At which biaxial strain in the (100) plane does the strain normal to the plane of W3Mo2C5 (Cm) come to 1.2 %, within 0.2 %? This question is addressed by SevenNet-0 calculations performed with SevenNet 0.13.0. The settings considered here are limited to -1.5, -0.75, +0.75 and +1.5 %.

An initial run at -1.5 % yields 1.7 %.

The result to date is too high. It is established that a crystal that is stretched in a plane usually gets thinner across it, so the search continues with -0.75 %, for which a value of 0.8 % is obtained. Although the results for the adjacent settings -1.5 % and -0.75 % enclose the target of 1.2 %, neither is sufficiently close. The search therefore ends without a match, the best result being 0.8 % for -0.75 %. Interpolating linearly gives an estimate of roughly -1.08 %.